The task is to find which of 12 crystals that contain aluminium has a minimum optical phonon frequency of 146.69 cm⁻¹, within 4.00 cm⁻¹. The minimum optical phonon frequency is calculated for one candidate at a time with PBE in Quantum ESPRESSO.

The candidates and their known mean atomic mass are listed below.

| candidate | mean atomic mass (u) |
|---|---|
| AlCuO2 (R-3m) | 30.6 |
| AlB2N3 (Cm) | 15.1 |
| Ti2AlCuO6 (R3) | 28.2 |
| Al2CS (R3m) | 24.5 |
| AlGa2P3 (I-4m2) | 43.2 |
| LiAl (Fd-3m) | 17.0 |
| Al2GaB2N5 (R3m) | 21.5 |
| AlGa2N3 (P-3m1) | 34.7 |
| AlGa2P3 (P3m1) | 43.2 |
| AlInCu2S4 (P-3m1) | 49.6 |
| AlGa4P5 (I-4) | 46.1 |
| AlIn2As2P (I-4m2) | 72.9 |

Earlier results for crystals that contain aluminium show that those with a higher mean atomic mass mostly have a lower minimum optical phonon frequency. This guides the choice of candidates.

1. The search begins with Ti2AlCuO6, which gives 72.10 cm⁻¹.
2. As the result lies below the target, AlB2N3 is chosen next for its lower mean atomic mass of 15.1 u. It yields 158.12 cm⁻¹.
3. Joining the two latest results by a straight line gives a mean atomic mass of roughly 16.8 u for the target. Among those left, LiAl, with 17.0 u, lies nearest. Its result is 268.49 cm⁻¹.
4. Against the rule of thumb, LiAl lies further from the target than the previous candidate. The mean atomic mass is therefore not the only factor, and the search goes on. With the value too high, the next choice is Al2CS, whose mean atomic mass of 24.5 u is higher. The calculation gives 147.05 cm⁻¹.

The result agrees with the target of 146.69 cm⁻¹ within the tolerance, and this crystal is therefore the one that was sought.